Suppose we need the mean nearest-neighbour distance of SiGe5N8 (I-4) to be 1.811 Å, within 0.001 Å. Calculations with PBEsol in VASP 6.6.1 tell us which biaxial strain in the (001) plane achieves this. Calculations are available only at the following settings: -2.4, -1.2, 0, +1.2 and +2.4 %.

The search opens with a run at +2.4 %, which gives 1.816 Å. The value so far is too high. Since stretching a crystal usually moves its atoms apart, the next setting to try is +1.2 %, which gives 1.811 Å. With that, the target is met within the tolerance, and the search ends.